Which strain along [1-100] under uniaxial stress gives GaN (wurtzite) the wanted lattice thermal conductivity at 300 K

This entry looks for the strain along [1-100] under uniaxial stress at which GaN (wurtzite) has a lattice thermal conductivity at 300 K of 194.20 W/(m K), within 2.00 W/(m K). The runs use PET-MAD-S 1.6 in UPET. No setting other than -2.4, -1.2, 0, +1.2 and +2.4 % is open for a run.

The first run, at -2.4 %, gives 228.70 W/(m K). The first run sat at the edge of the available settings. It came out too high. Settings on only one side are left to try. The run with -1.2 % gives 223.42 W/(m K).

The last change moved the value the right way. Going further, to 0 %, gives 221.95 W/(m K). Not far enough yet. The next setting is +2.4 %, further in the same direction. It gives 194.48 W/(m K). This lies close enough to the target of 194.20 W/(m K). The search stops after four runs.